## Which of the films with (101) faces has the wanted maximum atomic spin moment?

The task is to find which of 10 films with (101) faces has a maximum atomic spin moment of 6.8 μB, within 0.1 μB. For this, the maximum atomic spin moment of one candidate after another is calculated with r2SCAN, using the unnamed plane-wave code. The structures were not relaxed in these calculations. They had already been relaxed with PBEsol. For each candidate, the density of states near the Fermi level has been calculated before. The values are as follows.

| candidate | crystal structure | film | DOS within 0.2 eV of the Fermi level (states/eV per atom) |
|---|---|---|---|
| FeNi(101) | – | 10 Å, Fe at the surface | 0.68 |
| Ba3Mn6As2P4(101) | – | 11 Å, As at the surface | 0.50 |
| Fe3Ni5Ru2(101) | – | 10 Å, Ru at the surface | 0.63 |
| BaCr2As2(101) | I4/mmm | 7.6 Å | 0.43 |
| Co5Si3Ge2(101) | P4/mmm | 10.8 Å | 0.44 |
| Ba3Mn6Sb2P4(101) | – | 11 Å, Sb at the surface | 0.59 |
| KFe2As2(101) | I4/mmm | 7.1 Å | 0.61 |
| Fe2B(101) | I4/mcm | 4.8 Å | 0.43 |
| BaMn2P2(101) | I4/mmm | 10.8 Å | 0.49 |
| EuFe2As2(101) | I4/mmm | 11.0 Å | 0.88 |

The choice of candidates can be guided by earlier results for films with (101) faces. In those, the maximum atomic spin moment was mostly larger when the density of states near the Fermi level was higher.

First, Ba3Mn6As2P4(101) is calculated, and a value of 3.1 μB is found.

A higher density of states near the Fermi level should bring the value up, so FeNi(101) is chosen, with 0.68 states/eV per atom. Its result is 3.1 μB.

The result lies below the target. For this reason EuFe2As2(101) is taken next, as its density of states near the Fermi level is higher (0.88 states/eV per atom). A value of 6.7 μB is obtained.

Since the result is close enough to the target, 6.8 μB, this crystal is taken as the answer.